# Elastic constant C11 across crystals that contain molybdenum: locating a match

Here 11 crystals that contain molybdenum are searched for an elastic constant C11 of 209.3 GPa, within 3.0 GPa. rVV10 runs in the unnamed code take them one after another.

The mean nearest-neighbour distance of every candidate is known from earlier calculations and listed below.

| candidate | structure | mean nearest-neighbour distance (Å) |
|---|---|---|
| MoTeSe | P6_3mc | 2.642 |
| WMoS4 | P-3m1 | 2.438 |
| TaMoTe2S2 | P3m1 | 2.587 |
| NbMoS4 | P-6m2 | 2.470 |
| WMoS4 | P-6m2 | 2.438 |
| W3MoS8 | P-6m2 | 2.439 |
| Mo4Te5S3 | P3m1 | 2.612 |
| W3MoSe2S6 | P3m1 | 2.462 |
| TiMo3S8 | P-6m2 | 2.439 |
| WMoSe4 | P-6m2 | 2.572 |
| WMoTe2Se2 | P-6m2 | 2.671 |

For crystals that contain molybdenum, a larger mean nearest-neighbour distance has mostly come with a lower elastic constant C11 in earlier results, and the choice uses this.

1. Starting with TaMoTe2S2 gives 140.9 GPa.
2. The last result is below the target, so the search moves to a smaller mean nearest-neighbour distance. WMoS4 (P-3m1), with 2.438 Å, gives 216.4 GPa.
3. Linear estimate from the last two results: a mean nearest-neighbour distance near 2.452 Å. Of the remaining candidates, W3MoSe2S6, at 2.462 Å, comes nearest. Result: 208.6 GPa.

That matches 209.3 GPa within the tolerance, so this is the crystal.